This page records a search among 10 crystals of space group Cm that contain antimony for a longitudinal speed of sound of 4.2 km/s, with a tolerance of 0.1 km/s. Each candidate is calculated in turn with PET-MAD-S 1.6 in UPET.

Earlier calculations give the following volumes per atom for the candidates.

| candidate | volume per atom (Å³) |
|---|---|
| Ga3SbAsP | 23.72 |
| Al3Ga3SbAs3P2 | 22.97 |
| Al4Sb2AsP | 25.34 |
| AlGa2Cd3Sb3Te3 | 32.03 |
| AlGa3Sb3P | 26.69 |
| GaIn2BiSb2 | 33.93 |
| In4BiSbP2 | 30.83 |
| Al4InSb2P3 | 24.85 |
| AlGaInBSb4 | 27.51 |
| Al2GaAuSb4 | 29.35 |

Previous results for crystals of space group Cm that contain antimony point to a trend: a larger volume per atom mostly comes with a lower longitudinal speed of sound. The search follows this trend. We start with In4BiSbP2, which gives 3.7 km/s. This is below the target, so we move to a crystal with a smaller volume per atom, namely Al2GaAuSb4 (29.35 Å³), which gives 3.6 km/s. Contrary to the rule of thumb, Al2GaAuSb4 takes us further from the target. The volume per atom evidently does not decide everything, and we carry on. Since the value is too low, a crystal with a smaller volume per atom comes next. That is AlGa3Sb3P, at 26.69 Å³, and it yields 4.5 km/s. From a straight line through the last two results, the volume per atom we want is about 27.58 Å³. The nearest remaining candidate is AlGaInBSb4 (27.51 Å³), giving 4.2 km/s. This is the crystal in question, found after four runs.